## On the pressure required for a given density of Pt2Si (I4/mmm)

Calculations with PBEsol, performed in GPAW, are used to determine the pressure at which Pt2Si (I4/mmm) attains a density of 15.213 g/cm³, to within 0.030 g/cm³. The set of settings at which calculations were possible is limited to 0, 2, 4, 6 and 8 GPa.

A first run is made at 0 GPa, giving 15.065 g/cm³.

The search has so far produced a value that is too low. As pressure raises the density, the next run is made at 2 GPa, which returns 15.197 g/cm³. This lies within the tolerance around the target of 15.213 g/cm³, and the search ends after two runs.